Among 11 crystals that contain gallium, one with a mean nearest-neighbour distance of 2.26 Å, within 0.01 Å, is sought. Candidates are calculated one at a time with r2SCAN+D3(BJ) in VASP. The candidates and their known mean atomic mass are as follows:

| candidate | structure | mean atomic mass (u) |
|---|---|---|
| Ga2NiS4 | P-3m1 | 47 |
| Ga8Te2Se3S3 | Cm | 72 |
| Ga2CdAs2 | Cmmm | 80 |
| GaSb3Te2SeS3 | Cm | 87 |
| GaInSe2 | P4/mmm | 86 |
| AlGaIn2As4 | Pmm2 | 78 |
| Ga5Sb3As2 | R3m | 86 |
| ZnGa2S4 | I-4 | 48 |
| Ga2SeS | P-6m2 | 63 |
| GaAs | zinc blende | 72 |
| ZnGa2SiO6 | P-6m2 | 33 |

For crystals that contain gallium, earlier results link a higher mean atomic mass to a larger mean nearest-neighbour distance in most cases, which guides the choice of candidate.

The search starts with GaAs: 2.44 Å.

The value is too high, so Ga2SeS is tried next for its lower mean atomic mass of 63 u. It gives 2.39 Å.

This is more than the target, which points toward a lower mean atomic mass. ZnGa2S4, with 48 u, gives 2.29 Å.

By a straight line through the last two points, the target lies at a mean atomic mass near 43 u. The closest candidate left, Ga2NiS4 at 47 u, yields 2.26 Å.

This crystal is the one looked for, found after four runs.